**Finding the biaxial strain in the (111) plane that gives PbS (rock salt) a target density**

Using PET-MAD-S 1.6 in UPET, we seek the biaxial strain in the (111) plane for which the density of PbS (rock salt) comes to 7.27 g/cm³, allowing a tolerance of 0.02 g/cm³. Runs were possible at -1.5, 0, +1.5 and +3 % and at no other settings, which limits the question to these points.

A first calculation at 0 % gives 7.42 g/cm³. The value so far was too high. Because stretching a crystal usually lowers its density, the next run used +1.5 %, which gave 7.32 g/cm³. The previous step moved toward the target without reaching it, so we continue to +3 %, which yields 7.23 g/cm³. Between +1.5 % and +3 %, two neighbouring settings, the result crosses 7.27 g/cm³, but neither value is close enough to count. The best available is +3 %, which gives 7.23 g/cm³. Interpolating linearly between the two suggests that the target would be met at about +2.3 %.